A longitudinal speed of sound of 4.76 km/s, within 0.20 km/s, is the target for a search among 11 crystals of three elements. The calculations use PET-MAD-S 1.6 in UPET, one candidate after another.

The mean nearest-neighbour distance of each candidate is known from earlier calculations and is listed below.

| candidate | structure | mean nearest-neighbour distance (Å) |
|---|---|---|
| Si4SnC5 | Cm | 1.907 |
| Hg5Te4Se | I-4 | 2.771 |
| Li2PbF6 | P321 | 2.001 |
| CaPb2P2 | P-3m1 | 2.806 |
| CaGe6N8 | Imm2 | 1.859 |
| ZrTaSi2 | Cmmm | 2.618 |
| Al4GaAs5 | I-4 | 2.458 |
| BaHF | half-Heusler | 2.695 |
| In6PN5 | P3m1 | 2.188 |
| Cd3Os4Si3 | C2/m | 2.518 |
| Zr2CN | Pmmn | 2.304 |

Earlier results for crystals of three elements show that those with a larger mean nearest-neighbour distance mostly have a lower longitudinal speed of sound. This guides the choice among the candidates.

Starting with CaGe6N8, the result is 5.96 km/s.

Too high, so the search moves to a larger mean nearest-neighbour distance. The choice is In6PN5, with 2.188 Å, which gives 5.26 km/s.

The last two results, joined by a straight line, call for a mean nearest-neighbour distance near 2.423 Å. Among those left, Al4GaAs5 (2.458 Å) is closest. It gives 5.48 km/s.

This goes against the rule of thumb: the value for Al4GaAs5 lies further from the target. Other factors besides the mean nearest-neighbour distance play a part. Since the value lies above the target, ZrTaSi2 is chosen next for its larger mean nearest-neighbour distance of 2.618 Å. It yields 4.76 km/s.

Its result meets the target of 4.76 km/s within the tolerance, and the search among the crystals ends.